This search looks for the biaxial strain in the (10-10) plane at which the maximum zone-centre phonon frequency without LO shift of LaYO3 (P-3m1) comes to 540.4 cm⁻¹, within 0.4 cm⁻¹. Each run uses PBEsol in the unnamed plane-wave code. Only the values -0.5, 0, +0.5 and +1 % can be sampled in the calculations.

The starting point is 0 %. It gives 543.5 cm⁻¹.

The result is above the target. A single run cannot show the direction, so the next run is at +0.5 %. It gives 540.7 cm⁻¹.

The value is within the tolerance. No further runs are needed. The search took two runs.